At what shear strain between [1-100] and [11-20] would the minimum direct gap of Ba3SrNb2O9 (P-3m1) reach 2.842 eV, within 0.005 eV? Calculations with PBE in SIESTA 5.4.2 were used to find out. Only a fixed set of settings was available for the simulations: 0, +2.25, +4.5 and +6.75 %.

At 0 %, the starting point, the result was 2.874 eV. Since the first run, at one end of the settings, had landed too high, the remaining candidates all lay on one side of it. The calculation at +2.25 % followed and returned 2.867 eV. That step went the right way but not far enough, so the next run was at +4.5 %, further on. It gave 2.842 eV. This matched 2.842 eV closely enough, and the search was complete.